# A target maximum gap near the Fermi level among phosphorus-doped crystals

The search covers 12 phosphorus-doped crystals. For each candidate, VASP 6.6.1 calculates the maximum gap near the Fermi level with PBE+D3(BJ). The target is 0.471 eV, with a tolerance of 0.030 eV. The following table lists the change in volume per atom of each candidate. These values come from earlier calculations.

| candidate | crystal structure | defect | change in volume (%) |
|---|---|---|---|
| WMoSeS3 | P3m1 | P-doped, cell of 24 atoms | -1.45 |
| WMoS4 | R3m | P-doped, cell of 24 atoms | -1.55 |
| Bi3SbTe6 | R3m | P-doped, cell of 30 atoms | -2.17 |
| SbSeI | Pnma | P-doped, cell of 24 atoms | -1.05 |
| BiSbSe2I2 | Pmn2_1 | P-doped, cell of 24 atoms | -0.75 |
| W3MoSe8 | Pmm2 | P-doped, cell of 24 atoms | -1.33 |
| VAsO5 | Pmn2_1 | P-doped, cell of 28 atoms | -1.52 |
| Sb4Se3SI4 | Pm | P-doped, cell of 24 atoms | -1.15 |
| Sb4Se3S3 | Pm | P-doped, cell of 40 atoms | -0.68 |
| HfS2 | CdI2 type | P-doped, −1% biaxial strain in the (0001) plane, cell of 27 atoms | -1.71 |
| HfSnS4 | P3m1 | P-doped, cell of 24 atoms | -1.59 |
| Hg3AsSe4I | P6_3mc | P-doped, cell of 36 atoms | -0.84 |

Earlier results for phosphorus-doped crystals show that those with a larger change in volume per atom mostly have a larger maximum gap near the Fermi level. This guides the choice of candidates. The first calculation is for P-doped SbSeI. The maximum gap near the Fermi level is 1.085 eV. Since the value is too high, the next crystal needs a smaller change in volume per atom. P-doped HfSnS4 has a change in volume per atom of -1.59 %. Its calculated value is 0.581 eV. A linear estimate from the last two results points to a change in volume per atom of about -1.71 %. The closest remaining candidate is P-doped HfS2, with -1.71 %. Its result is 0.458 eV. The target of 0.471 eV is met by this crystal. The search stops after three runs.